Aim: find among 15 crystals that contain silver one whose elastic constant C12 is 88.56 GPa, within 2.00 GPa. Candidates are run one by one with PET-MAD-S 1.6 in UPET.

The formation energy of each candidate is known from earlier calculations:

\begin{tabular}{lrr}
\hline
candidate & structure & formation energy (eV/atom) \\
\hline
In4CuAg & I422 & -0.008 \\
BeAg2SnS4 & I-4 & -0.578 \\
Tl2CuAgTe4 & I-4 & -0.189 \\
AgAu3Se2 & R-3m & 0.082 \\
MgAg2 & cubic Laves & -0.064 \\
LiAg4Sb2 & R-3m & -0.089 \\
TlAgGeF6 & F-43m & -2.254 \\
CuAgPdBi & F-43m & 0.118 \\
InCuAg2Au & R3m & 0.077 \\
Cu2AgPb & F-43m & 0.308 \\
AgGaS2 & I-42d & -0.659 \\
CdAg4Sb2 & R-3m & 0.068 \\
LiMgAgSn & F-43m & -0.266 \\
Sr2Ag2PbAs & P-6m2 & -0.662 \\
AgAuSn & R3m & 0.087 \\
\hline
\end{tabular}

Among crystals that contain silver, a higher formation energy has mostly gone with a higher elastic constant C12 in earlier results. The search uses this as a guide. A first run on Tl2CuAgTe4 returns an elastic constant C12 of 36.85 GPa. That is too low, so a crystal with a higher formation energy is next: CuAgPdBi, whose formation energy is 0.118 eV/atom. It gives 100.08 GPa. On a straight line through the last two results, the target would lie at a formation energy of roughly 0.062 eV/atom. Among the remaining candidates CdAg4Sb2 comes closest, with 0.068 eV/atom. It gives 87.41 GPa. That matches the target of 88.56 GPa. Search closed after three runs.